Which biaxial strain in the (110) plane gives MgC2 (rutile) the wanted density?

Here I looked for the biaxial strain in the (110) plane that gives MgC2 (rutile) a density of 2.07 g/cm³, allowing a deviation of 0.01 g/cm³. All runs used PBEsol in the unnamed code. Since the calculations can only be done at -0.8, 0, +0.8 and +1.6 %, the question really comes down to which of these settings gets closest.

Starting at 0 %, the value is 2.12 g/cm³. The current result is too high, and stretching a crystal usually lowers its density. Putting those two together, the next setting to try was +0.8 %. It gave 2.09 g/cm³. A linear estimate from the last two runs suggests +1.33 %. I ran the nearest available setting, +1.6 %, and got 2.07 g/cm³. This result is within the tolerance, which ends the search.